The aim is to find the biaxial strain in its plane that brings the film height of GeSb2Te4 (single layer) to 10.91 Å, to within 0.02 Å. Each run is a calculation with PBEsol in VASP 6.6.1. Calculations are available only at -2, -1, 0, +1 and +2 %.

The search begins at -2 %, which gives 11.13 Å.

At the first setting, which lies at the edge of the range, the value was too high. The search continues on the only side left, with -1 %, and the result is 11.02 Å.

A straight line through the last two runs reaches the target at about 0.0 %. The nearest available setting is 0 %, which gives 10.92 Å.

Since the value is now within the tolerance, no further runs are needed. The search took three runs in all.